# The share of Ge replaced by Sn at which SiGe3O8 (C2) attains a given band gap

The share of Ge replaced by Sn is sought at which SiGe3O8 (C2) has a band gap of 2.782 eV, within 0.070 eV, using calculations with LAK in VASP. The calculations start from structures relaxed earlier with PBE. No settings other than 0, 33.3, 66.7 and 100 % were accessible to the calculations.

A first calculation at 66.7 % gives 3.211 eV. This is too high, and a single run does not show which way to go, so a second run is made at 0 %. It gives 4.274 eV. Drawn through the last two runs, a straight line meets the target at about 94 %. The next run is at 100 %, the nearest setting, and gives 2.782 eV. This falls within the tolerance, which concludes the search.